For CaSe (rock salt), the biaxial strain in the (001) plane was sought at which the phonon-limited electron mobility at 300 K in the strained plane equals 81 cm²/(V s), within 1 cm²/(V s). The answer was obtained from PBEsol calculations in Quantum ESPRESSO. Mobilities combine HSE06 bands (VASP) with GGA electron–phonon couplings (Quantum ESPRESSO). The settings at which runs are possible are limited to -1.2, 0, +1.2 and +2.4 %.

The first run, at 0 %, gave 76 cm²/(V s). Too low a value was obtained, and one run does not show which way to go. A second run at +2.4 % gave 65 cm²/(V s).

By a linear estimate through the last two runs, about -1.1 % would be needed. At -1.2 %, the nearest setting available, 81 cm²/(V s) was obtained. The tolerance is met by this value, so the search was concluded.